Calculations with MACE-MPA-0+D3(BJ) in MACE are used to search 14 crystals of space group Cm. The target is a density of 5.02 g/cm³, with a tolerance of 0.20 g/cm³. One candidate is calculated at a time.

For every candidate, the mean atomic mass is already known. The table lists it.

```json
[
  {"candidate": "Ga2In2Sb3As", "mean atomic mass (u)": 101.16},
  {"candidate": "MgZnCd2S4", "mean atomic mass (u)": 55.34},
  {"candidate": "LuAl2GaO6", "mean atomic mass (u)": 39.47},
  {"candidate": "Ag2HgSiTe3S", "mean atomic mass (u)": 107.41},
  {"candidate": "Al5GaAs4P2", "mean atomic mass (u)": 47.19},
  {"candidate": "Sc2GaInO6", "mean atomic mass (u)": 37.04},
  {"candidate": "ZrSn2Se3S3", "mean atomic mass (u)": 73.53},
  {"candidate": "Hf4Se7S", "mean atomic mass (u)": 108.23},
  {"candidate": "TiSn2Se2S4", "mean atomic mass (u)": 63.50},
  {"candidate": "AlGa3O6", "mean atomic mass (u)": 33.21},
  {"candidate": "InBi4SbTe9", "mean atomic mass (u)": 148.06},
  {"candidate": "Al2GaSbAs2", "mean atomic mass (u)": 65.88},
  {"candidate": "Hf2TiSe3S3", "mean atomic mass (u)": 81.99},
  {"candidate": "Al2SbP", "mean atomic mass (u)": 51.67}
]
```

For crystals of space group Cm, earlier results indicate that the mean atomic mass and the density tend to rise together. This informs which candidate to try.

The starting candidate is Ga2In2Sb3As. The value obtained is 5.57 g/cm³.

Too high. We move to a lower mean atomic mass and select Hf2TiSe3S3, with 81.99 u. There the value is 6.27 g/cm³.

Against expectation, Hf2TiSe3S3 moved away from the target. The mean atomic mass is a useful guide, but not a complete one. We proceed. Since the value is too high, a crystal with a lower mean atomic mass is chosen next. This is Al5GaAs4P2, with 47.19 u, and it gives 3.59 g/cm³.

A straight line through the two latest results suggests a mean atomic mass of about 65.76 u. Since Al2GaSbAs2 lies nearest, at 65.88 u, it is calculated next. The value is 4.45 g/cm³.

A straight line through the last two results puts the target at a mean atomic mass of about 78.27 u. Of the remaining candidates, ZrSn2Se3S3 comes nearest, at 73.53 u. It gives 5.07 g/cm³.

The result matches the target of 5.02 g/cm³. This crystal is the one sought.